Which of 10 crystals that contain scandium has a formation energy of -1.1678 eV/atom, within 0.0400 eV/atom? The formation energy is calculated for one candidate at a time with r2SCAN in VASP.

Earlier calculations give the mean nearest-neighbour distance of each candidate, as listed below.

| candidate | structure | mean nearest-neighbour distance (Å) |
|---|---|---|
| YScAlInN4 | P2/m | 2.2031 |
| Sc2GaB3Sb6 | P3m1 | 2.4327 |
| LuScIn2N4 | P2/m | 2.3061 |
| YScBN3 | C2/m | 1.7999 |
| ScAlAs2 | P4/mmm | 2.6836 |
| Sc2GaInN4 | Cmmm | 2.2008 |
| NaSc2AgTe2Se2 | P4/mmm | 2.8574 |
| ScInN2 | Pna2_1 | 2.1200 |
| ScZn | CsCl type | 2.8879 |
| ScNbO4 | Cmc2_1 | 1.9358 |

The choice is guided by earlier results for crystals that contain scandium. In these, the crystals with a larger mean nearest-neighbour distance mostly also have a higher formation energy.

Candidate 1 is ScNbO4, with a calculated formation energy of -3.2715 eV/atom. Too low. Following the rule of thumb, we pick NaSc2AgTe2Se2, with a larger mean nearest-neighbour distance of 2.8574 Å. The result is -1.1699 eV/atom. The value is within the tolerance. This crystal is therefore the one sought, and the search ends after two runs.